Electron affinity of MgH2O2 (P-3m1) as a function of number of layers

This search seeks the number of layers at which the electron affinity of MgH2O2 (P-3m1) equals 1.041 eV within 0.002 eV, computed with PBE+D3(BJ) in VASP 6.6.1. Calculations are available only at 1, 2, 3 and 5 layers.

At 1 layer, the result is 1.200 eV. The first run, at an extreme setting, gave a value too high, so only settings on one side remain. 2 layers is next and gives 1.069 eV. The direction is right, the step too small. At 3 layers, further on, the result is 1.040 eV. This satisfies the tolerance, and the search is complete after three runs.